The target is a maximum zone-centre phonon frequency without LO shift of 1333 cm⁻¹, within 10 cm⁻¹. The candidates are 10 crystals that contain titanium. Each run uses PET-OMAD-S in UPET 0.3.1 on one candidate.

The candidates and their known mean atomic mass are listed below.

| candidate | mean atomic mass (u) |
|---|---|
| TiH2 (I4/mmm) | 17 |
| TiVGe2 (Pmm2) | 61 |
| TiInAu (half-Heusler) | 120 |
| Ti3NbSi8 (Pmm2) | 38 |
| Ti2Nb2MoN5 (Cm) | 45 |
| TiNbCN (P4/mmm) | 42 |
| Ti2GaSi (P6_3/mmc) | 48 |
| Ti3Mo3P4C2 (P-3m1) | 48 |
| Zr2TiN3 (P2/m) | 45 |
| TiTaSiGe (Pmm2) | 82 |

Among crystals that contain titanium, a higher mean atomic mass mostly goes with a lower maximum zone-centre phonon frequency without LO shift. The search uses this to pick candidates.

The first run is for Ti3Mo3P4C2. It gives 567 cm⁻¹. This is below the target. The next crystal is TiH2, whose mean atomic mass of 17 u is lower. It gives 1335 cm⁻¹. The target of 1333 cm⁻¹ is reached within the tolerance. This crystal is the answer, found after two runs.